**Which biaxial strain in the (10-10) plane gives Li3N (P6_3/mmc) the wanted band gap**

The task was to set the biaxial strain in the (10-10) plane so that Li3N (P6_3/mmc) had a band gap of 1.724 eV, within 0.004 eV. Calculations with r2SCAN+D3(BJ) in GPAW 26.7.0 answered it. The crystal structures had been relaxed with LDA before these calculations. We could run the calculations at 0, +0.75, +1.5 and +2.25 % and at no other settings.

We started at 0 %. The result was 1.788 eV. The first run sat at the edge of the available settings, and its value came out too high. That left one side to search. +1.5 % came next and gave 1.726 eV. That fell within the tolerance. No further run was needed.